Which pressure gives AuSb2 (Pa-3) a Debye temperature of 184.12 K, to a tolerance of 0.60 K? Runs with PET-OMAD-S in UPET settle the question. Calculations are available at the following settings only: 0, 2, 4 and 8 GPa.

A first run at 0 GPa gives 180.34 K. The search began at the end of the range. That first value was too low. So the remaining settings all lie on one side. Next comes 4 GPa, which gives 186.16 K. Linear estimation from the last two runs suggests 2.6 GPa. Taking the nearest available setting, 2 GPa, one obtains 183.89 K. This falls within the tolerance of the target, so the search ends.